Which biaxial strain in the (001) plane gives BiSCl (Pnma) a band gap of 3.13 eV, within 0.01 eV? We find out by calculation with PBE0@PBE in GPAW 26.7.0. The atomic positions and cells had already been relaxed with r2SCAN+D3(BJ). Runs are available only at -1, -0.5, 0, +0.5 and +1 %.

At 0 %, the first run yields 3.17 eV. The value lies above the target. One point does not fix the direction. So we try -0.5 % next, which gives 3.19 eV. The last two runs define a straight line. That line hits the target at roughly +1.00 %. The run at +1 %, the nearest setting, gives 3.13 eV. This falls within the tolerance. No further runs are needed.